Which of 10 crystals of space group P2_1/c has a band gap of 5.0 eV, to within 0.3 eV? To answer this, the band gap is calculated with mBJ in VASP for one candidate at a time. The geometries were not optimised in this step, having previously been relaxed with r2SCAN.

Known values of the mean atomic mass for all candidates are collected in the table below.

```
candidate  mean atomic mass (u)
MgSiO3                    20.08
SiGeO4                    27.45
PdPtTe4                  135.32
K6Si2O7                   26.85
LaLuAl2O6                 46.38
Cd2SiGeO6                 42.15
AgO                       61.93
Na2Zn2O3                  32.11
Na2CuF4                   26.50
ZrSnO4                    45.66
```

Among crystals of space group P2_1/c, a higher mean atomic mass has in earlier results mostly gone together with a smaller band gap. The search draws on this tendency.

1. The first candidate is LaLuAl2O6, for which the band gap comes out as 3.7 eV.
2. To raise the result, the search moves to a lower mean atomic mass, selecting K6Si2O7 (26.85 u). The value obtained is 6.8 eV.
3. A straight line through the last two results places the target at a mean atomic mass of about 38.19 u. Of the remaining candidates, Cd2SiGeO6 comes closest, with 42.15 u, and gives 3.6 eV.
4. A straight line through the preceding two results meets the target at a mean atomic mass of approximately 35.46 u. The candidate closest to this is Na2Zn2O3, with 32.11 u, and it yields 3.2 eV.
5. Against the expected tendency, Na2Zn2O3 lies further from the target than before. The mean atomic mass evidently does not determine the outcome on its own, and the search proceeds. Being too low, this value points to a crystal with a lower mean atomic mass. SiGeO4, with 27.45 u, is calculated next and gives 4.9 eV.

This identifies the crystal sought, and the search concludes after five runs.